# A search among crystals of space group Pmn2_1 for a prescribed maximum zone-centre phonon frequency without LO shift

The question addressed is which of 11 crystals of space group Pmn2_1 reaches a maximum zone-centre phonon frequency without LO shift of 448.3 cm⁻¹, within 70.0 cm⁻¹. The maximum zone-centre phonon frequency without LO shift is obtained candidate by candidate from PET-OMAD-S calculations in UPET.

As a basis for the selection, the table lists the previously known mean atomic mass of each candidate.

| candidate | mean atomic mass (u) |
|---|---|
| InHO2 | 37 |
| Ge7C | 65 |
| GeSn2C | 81 |
| ZrPtSi2 | 86 |
| ScVB2 | 29 |
| GaHO2 | 26 |
| WBiP | 141 |
| InPd2Ge | 100 |
| InPt2As | 145 |
| InPt2Sb | 157 |
| AlHO2 | 15 |

For crystals of space group Pmn2_1, earlier results indicate that the maximum zone-centre phonon frequency without LO shift is mostly lower where the mean atomic mass is higher. This trend is used to choose the next candidate.

1. Starting with ScVB2, one obtains a maximum zone-centre phonon frequency without LO shift of 758.2 cm⁻¹.
2. The value is above the target. A higher mean atomic mass is therefore sought, and InHO2 (37 u) is calculated next, giving 1927.0 cm⁻¹.
3. For InHO2 the result departs from the target rather than approaching it. The mean atomic mass therefore cannot be the sole guide, and further candidates are examined. Since the result is too high, the search moves to a higher mean atomic mass. The candidate InPt2As, whose mean atomic mass is 145 u, gives 236.8 cm⁻¹.
4. A linear estimate from the two latest results gives a mean atomic mass of approximately 131 u. Of the candidates not yet calculated, WBiP lies nearest at 141 u, and it yields 411.2 cm⁻¹.

The search among the crystals is therefore complete, with this crystal meeting the target of 448.3 cm⁻¹.